Using HSE06 in PySCF 2.15.1, we went through 11 crystals that contain selenium one candidate at a time, looking for one with a minimum direct gap of 1.060 eV, within 0.070 eV. We used structures that had previously been relaxed with PBE.

The table below gives the mean atomic mass of each candidate, which is known beforehand.

```
candidate  structure  mean atomic mass (u)
ZnCdSe2       Pmc2_1                 83.93
Cd2PbSeS2       P3m1                 95.85
In2SeS        Pmn2_1                 85.17
GeSeS             Cc                 61.22
HgCdSe2         P3m1                117.74
Cd4Te3Se       P-43m                113.93
Pb4TeSeS2        R3m                137.44
Hg2PbSeS2       P3m1                125.25
Cd3HgSeS3       P3m1                 89.12
Zn2TeSe         P3m1                 84.33
ZnCdHgSe3       P3m1                102.55
```

Among crystals that contain selenium, a higher mean atomic mass has mostly gone together with a smaller minimum direct gap in earlier results. This trend guides which candidate we try next.

First in line is Pb4TeSeS2. Its minimum direct gap is 0.829 eV. The value lies below the target, so we move to Hg2PbSeS2, whose lower mean atomic mass of 125.25 u should help. It gives 0.716 eV. Against expectation, the value for Hg2PbSeS2 moved away from the target, so the mean atomic mass is only part of the picture. We continue nonetheless. Being below the target, this calls for a candidate with a lower mean atomic mass. Cd4Te3Se, at 113.93 u, gives 1.047 eV. This is close enough to 1.060 eV to satisfy the tolerance, and we take this crystal as the result.